# Finding a target density among crystals of space group P-3m1

The question was which of 12 crystals of space group P-3m1 had a density of 5.890 g/cm³, within 0.300 g/cm³. It was answered by PET-OMAD-S calculations in UPET 0.3.1, one candidate after another. The table below gives the known mean atomic mass of each candidate.

```
candidate	mean atomic mass (u)
ZrSiO4	30.6
Al3Co2Rh	50.3
GeSn2Te3	115.5
HfTi2N3	52.7
CaMg2N2	23.3
W5Mo4	144.8
Li5In4	54.9
Zr2VC3	44.9
BaCaRe2H18	25.8
HfMoN2	75.6
Al5InN6	27.8
AlGa3Cu4O8	38.6
```

For crystals of space group P-3m1, earlier results indicated that the density is mostly higher where the mean atomic mass is higher. This was used to pick candidates. The first candidate was ZrSiO4, with a density of 2.256 g/cm³. The result was below the target, and the next candidate was chosen with a higher mean atomic mass. This was HfMoN2 (75.6 u), which gave 11.711 g/cm³. A straight line through the last two results put the target at a mean atomic mass of about 47.9 u. Of the crystals left, Al3Co2Rh came nearest (50.3 u), and it gave 7.003 g/cm³. A linear estimate from the last two results placed the target near a mean atomic mass of 44.3 u. The closest remaining candidate was Zr2VC3, at 44.9 u, which gave 6.618 g/cm³. Since the value was too high, AlGa3Cu4O8 was calculated next, as its mean atomic mass of 38.6 u was lower. The result was 6.020 g/cm³. This was the crystal that had been looked for, and the search ended after five runs.